**Search among films with (001) faces for a specified value of the ionisation energy**

Calculations with PBE in GPAW 26.7.0 are used to find, among 14 films with (001) faces, a crystal whose ionisation energy equals 4.10 eV to within 0.20 eV. Only one candidate is calculated at a time. Prior to these calculations, all structures had been relaxed with r2SCAN.

Earlier calculations provide the band gap of every candidate, as summarised in the table below.

```
candidate    crystal structure    film  band gap (eV)
CsI3(001)                 Pnma   5.0 Å           2.11
NaIO4(001)              I4_1/a  14.7 Å           2.41
MgSe(001)            rock salt   5.4 Å           2.38
MgS(001)             rock salt  15.5 Å           2.84
ZnS(001)              P4_2/mnm  15.2 Å           2.40
ZrGeO4(001)             I4_1/a  10.5 Å           3.88
NaH(001)             rock salt  21.5 Å           3.35
InAs(001)                 Pa-3  11.1 Å           0.38
TaNO(001)               P2_1/c   7.7 Å           1.86
SnSe(001)            rock salt  12.0 Å           0.70
AuTeI(001)              P2_1/c  10.7 Å           0.96
InCl(001)                 Cmcm   6.7 Å           2.05
SiGeO4(001)                 C2  19.0 Å           3.17
MgF2(001)                 Pa-3   4.9 Å           5.88
```

Among films with (001) faces, earlier results indicate that the ionisation energy is mostly higher where the band gap is larger. This trend was used in selecting candidates. Starting with MgSe(001), a value of 5.71 eV is obtained. A crystal with a smaller band gap is required because the result lies above the target. SnSe(001), with a band gap of 0.70 eV, is calculated next and gives 4.15 eV. This crystal is thus the one sought, and no further candidates were calculated. In total, two runs were made.